# Which biaxial strain in the (110) plane gives Ba2TiSnO6 (P4/mmm) the wanted minimum direct gap

Question: for which biaxial strain in the (110) plane is the minimum direct gap of Ba2TiSnO6 (P4/mmm) equal to 2.04 eV, within 0.01 eV? I settle it with calculations at the PBEsol level in ABINIT 10.8.3. Only the following settings can be computed: -2.25, -1.5, -0.75 and 0 %.

Starting at 0 %, I get 2.07 eV. Starting from the extreme setting gave a value that is too high, so I move inward to −0.75 %. The result is 2.04 eV. The result lies within the tolerance, and I end the search.